**A target band gap among crystals that contain aluminium**

We search 11 crystals that contain aluminium for a band gap of 0.29 eV, within 0.07 eV, running BLYP+D3(BJ) in SIESTA 5.4.2 for one candidate at a time.

We start from the mean nearest-neighbour distance of each candidate, known from earlier calculations:

```
candidate        structure  mean nearest-neighbour distance (Å)
AlIn3SbP3             Aem2                                2.490
Al2O3                 R-3c                                1.862
AlInBiAs              Pmm2                                2.620
AlGa3TlN5              R3m                                1.971
AlIn3AsP3             Aem2                                2.462
Al2In2BiSbAs2         Pmm2                                2.604
AlGa3TlAs5             R3m                                2.492
AlInSbAs              Pmm2                                2.587
AlP            zinc blende                                2.370
AlGa3TlP5              R3m                                2.391
Al2Ga2SbAs3           Amm2                                2.487
```

Earlier results for crystals that contain aluminium show that those with a larger mean nearest-neighbour distance mostly have a smaller band gap. We use this to guide the choice. For AlGa3TlP5, the first crystal calculated, the band gap is 0.40 eV. The value is above the target. A larger mean nearest-neighbour distance is therefore sought, and AlIn3AsP3 (2.462 Å) is calculated next, giving 0.88 eV. The rule of thumb fails for AlIn3AsP3, whose result moved away from the target. The mean nearest-neighbour distance alone does not settle it, so we keep going. To bring the value down, a crystal with a larger mean nearest-neighbour distance is needed. AlInSbAs, with a mean nearest-neighbour distance of 2.587 Å, gives 0.26 eV. The value is within the tolerance, so the search ends with this crystal after three runs.